### Screening crystals that contain gold for a target density

Among 13 crystals that contain gold, we searched for one with a density of 6.58 g/cm³, within 0.40 g/cm³, calculating one candidate at a time with SIESTA 5.4.2 at the vdW-DF-cx level. The table below gives the known mean atomic mass for all candidates.

| candidate | mean atomic mass (u) |
|---|---|
| AlIn2AuSb4 (P-4m2) | 118 |
| CuAuICl (Pmm2) | 106 |
| AlAu2 (I4/mmm) | 140 |
| AuPd (R-3m) | 152 |
| Rb2Ti2Au2PN3 (Fmm2) | 73 |
| Ga3Au (Pm-3n) | 102 |
| Nb3Au (Pm-3n) | 119 |
| Zr3Au (Pm-3n) | 118 |
| ZnAu2SnS4 (I-4) | 88 |
| Au2SnPbS5 (P3m1) | 98 |
| AgAuPd2 (Heusler) | 129 |
| Ag5Au4Sb3 (P3m1) | 141 |
| AuHgPd2 (Heusler) | 153 |

For crystals that contain gold, earlier results indicate that the density is mostly higher where the mean atomic mass is higher. We use this to guide the choice. A first calculation for Zr3Au gives 9.58 g/cm³. As the result is too high, Au2SnPbS5 was taken next because of its lower mean atomic mass, 98 u, and it gives 7.72 g/cm³. On a linear estimate, the target should be met at a mean atomic mass near 86 u. ZnAu2SnS4, with a mean atomic mass of 88 u, is the nearest of the remaining crystals and gives 6.47 g/cm³. This crystal is therefore the one that was looked for, and the search ends after three runs.